Which of the crystals that contain magnesium reaches the wanted minimum optical phonon frequency

The goal is to find, among 13 crystals that contain magnesium, one with a minimum optical phonon frequency of 33 cm⁻¹ ± 7 cm⁻¹. Each candidate is calculated with r2SCAN in the unnamed plane-wave code. For each candidate, the volume per atom is already known from previous calculations:

| candidate | structure | volume per atom (Å³) |
|---|---|---|
| MgZnCdTe3 | P3m1 | 32.485 |
| MgO | wurtzite | 11.785 |
| Mg2PbTe2Se | Cm | 34.267 |
| MgScTlAg | F-43m | 20.574 |
| MgZn3SeS3 | P3m1 | 21.121 |
| YMgGaSnN4 | Pm | 14.238 |
| MgSiN2 | Pna2_1 | 10.599 |
| MgSnSe3 | R-3 | 24.643 |
| MgZnSi4O10 | Amm2 | 9.520 |
| Mg2Ni3B | R-3m | 11.500 |
| Mg6TeSe5 | P3m1 | 27.455 |
| MgGeN2 | R3m | 11.924 |
| Ba2MgS3 | P-3m1 | 27.395 |

The choice of candidate follows a trend seen in earlier results for crystals that contain magnesium: a larger volume per atom mostly comes with a lower minimum optical phonon frequency.

We start with MgScTlAg. Its minimum optical phonon frequency comes out as 78 cm⁻¹. Above the target, so the search turns to a larger volume per atom. Ba2MgS3, at 27.395 Å³, yields 66 cm⁻¹. Too high. The next candidate, MgZnCdTe3, has a larger volume per atom of 32.485 Å³ and gives 29 cm⁻¹. This crystal matches the target of 33 cm⁻¹, and the search ends after three runs.